Using PBE+D2 in Quantum ESPRESSO, we look for the pressure at which Sr2H2BrCl (P4mm) reaches a band gap of 3.46 eV, allowing a deviation of 0.05 eV. Before these calculations, the structures were relaxed with a different method, PBEsol. Runs exist for 0, 4, 8, 12 and 16 GPa and for no other settings, so the question has to be answered on this grid.

We start at 0 GPa and obtain 3.86 eV.

Since the first run, made at the end of the range, gave a value that was too high, every setting that could lower it lies on the same side. We take 8 GPa next and find 3.28 eV.

Drawing a straight line through the last two results, we expect the target near 5.5 GPa. We run the closest available setting, 4 GPa, and obtain 3.55 eV.

No setting meets the tolerance. The target of 3.46 eV falls between the results for the neighbouring settings 4 GPa and 8 GPa, and there is no setting between these two to try. Of the two, 4 GPa comes closer, giving 3.55 eV. Interpolating linearly, we would expect the target near 5.3 GPa.